At which biaxial strain in the (0001) plane does Ca3LiMgB3N6 (R-3m) reach a minimum direct gap of 3.598 eV, within 0.010 eV? We answer that by running HSE06 calculations in Quantum ESPRESSO. Before any of this, the crystal structures were relaxed using r2SCAN. The runs are limited to 0, +1.2, +2.4 and +3.6 %, with nothing in between.

The first run, at 0 %, gives 3.811 eV. Here the first run already used the outermost setting and landed too high. With only one side left to try, we take +2.4 %, and the result is 3.670 eV. A straight line through the last two runs hits the target at about +3.6 %. The nearest setting we can use is +3.6 %, which gives 3.593 eV. This result meets the target within the tolerance, and with three runs made, we're finished.